The question is which of 12 crystals that contain gallium has a bulk modulus of 172 GPa, within 6 GPa. The bulk modulus is calculated for one candidate at a time with PET-OMAD-S in UPET.

From earlier calculations, the following values of volume per atom are available for the candidates:

| candidate | volume per atom (Å³) |
|---|---|
| ScAl2Ga3N6 (Cm) | 11.51 |
| Ga2InBAs4 (Pm) | 21.49 |
| AlGaSbAs (Pmm2) | 25.75 |
| Y6GaInN8 (C2/m) | 13.43 |
| Al2GaInP4 (P-42m) | 21.51 |
| Sc6Al3GaN10 (Amm2) | 10.27 |
| GaAlSb2 (P-4m2) | 28.83 |
| Sc3GaInN5 (Imm2) | 11.12 |
| Ga4In2SbAs3P2 (P1) | 24.41 |
| Y6ScGaN8 (R-3m) | 13.26 |
| LiGaSeS (Cm) | 21.21 |
| Al2GaAs2P (Cm) | 21.96 |

For crystals that contain gallium, earlier results indicate that the bulk modulus is mostly lower when the volume per atom is larger. This trend was applied when selecting candidates.

1. Y6GaInN8 is calculated first, and its bulk modulus comes out as 164 GPa.
2. Too low a value is found, so the search moves to a smaller volume per atom. For ScAl2Ga3N6, with 11.51 Å³, 176 GPa is obtained.

This crystal matches the target of 172 GPa within the tolerance and is taken as the result of the search.